# Finding the thickness of a film with (100) faces at which NbSiAs (P4/nmm) has a given surface energy

Exercise: at which thickness of a film with (100) faces does the surface energy of NbSiAs (P4/nmm) reach 2.228 J/m², within 0.002 J/m²? We answer this with calculations using r2SCAN+D3(BJ)-ATM in the unnamed code. Only the following settings can be computed: 5.2, 6.9, 8.7 and 10.4 Å.

The first run is at 5.2 Å. It gives 2.314 J/m².

Since the first run sits at the end of the range and gives a value that is too high, only one direction is open. We try 6.9 Å. This gives 2.244 J/m².

This is closer, but the target is not yet reached. We go further, to 8.7 Å. There we get 2.233 J/m².

The value moved toward the target but did not reach it. So we continue to 10.4 Å. It gives 2.229 J/m².

This is within the tolerance, so the search ends.